We want the in-plane stress of Ti4AlN3 (P6_3/mmc) to come to 6.948 GPa, within 0.800 GPa, and ask which biaxial strain in the (0001) plane achieves this. The answer comes from PBEsol calculations in Quantum ESPRESSO. We can carry out runs at -2, -1, +1 and +2 % and at no other settings.

We begin at +1 % and obtain 4.651 GPa. So far the value is too low. Physics gives a clear hint here: more stretching needs more tensile stress. Following that hint, we move to +2 % and obtain 8.785 GPa. Here the search cannot succeed. The target of 6.948 GPa falls between the results for the adjacent settings +1 % and +2 %, and neither is within the tolerance. The nearer result belongs to +2 % and is 8.785 GPa. A straight-line estimate puts the target at about +1.6 %.